Candidate search for a specified elastic constant C11 among crystals of space group P3m1

Among 8 crystals of space group P3m1, a crystal with an elastic constant C11 of 91 GPa, within 3 GPa, was sought. Candidates were calculated one after another using PET-MAD-S 1.6+D3(BJ) in UPET 0.3.1. For each candidate, mean nearest-neighbour distance was available from earlier calculations and is shown here.

```
candidate	mean nearest-neighbour distance (Å)
InBPN	1.81
ZrSn4Se2S8	2.59
Cd2BrCl3	2.67
Zn2TeSe	2.49
AsTeI	2.88
HfSn4Se2S8	2.59
TiSn4Se2S8	2.56
AlInSbAs	2.55
```

Candidates were picked using a trend seen in earlier results for crystals of space group P3m1, where those with a larger mean nearest-neighbour distance mostly showed a lower elastic constant C11.

The search began with Cd2BrCl3, whose elastic constant C11 came out as 58 GPa. To bring the value up toward the target, Zn2TeSe was taken next for its smaller mean nearest-neighbour distance of 2.49 Å. The result was 91 GPa. With a result within the tolerance around the target of 91 GPa, this crystal was taken as the match after two runs.